In this exercise we ask at which pressure the density of Co2Ge (P6_3/mmc) reaches 9.66 g/cm³, within 0.02 g/cm³. We answer it with PET-MAD-S 1.6 calculations in UPET 0.3.1. For this exercise, a calculation can be done at 0, 2, 4, 6 and 8 GPa, but not in between or beyond these values.

Our first try is at 0 GPa, and it comes out at 9.47 g/cm³.

The current value is too low, and pressure raises the density. Both together point to 4 GPa as the next setting. Running it gives 9.66 g/cm³.

That is close enough to the target of 9.66 g/cm³, and we can stop.